We search for the share of Al replaced by Sc that brings the transverse speed of sound of AlN (zinc blende) to 3.655 km/s ± 0.040 km/s, using PBEsol in VASP 6.6.1. No settings other than 0, 25, 50, 75 and 100 % can be run.

At 100 %, the first calculation yields 3.575 km/s.
Too low a value from the first run, made at the outermost setting, leaves one side to search. Running 50 % next yields 4.151 km/s.
With the target bracketed by the runs at 50 % and 100 %, the run at 75 % gives 3.790 km/s.
Between the neighbouring settings 75 % and 100 %, the result crosses 3.655 km/s, but neither setting lands within the tolerance. The nearest result is 3.575 km/s, at 100 %. Interpolating linearly between the two gives about 91 % for the target.